We want the density of Ga3InSe2S2 (P3m1) at 4.88 g/cm³, within 0.03 g/cm³, and need the pressure that gets us there. Method: PET-OMat-S+D3(BJ), program: UPET. The available settings are limited to 0, 1.5, 3 and 6 GPa, and the answer must be sought among these.

The first run, at 0 GPa, gives 4.69 g/cm³. 3 GPa is the next setting to try, since the current value is too low and pressure raises the density. It comes out at 5.05 g/cm³.

The linear estimate says about 1.6 GPa. We ran the nearest available setting, 1.5 GPa, and got 4.88 g/cm³. That is within the tolerance, so the search stops here after three runs.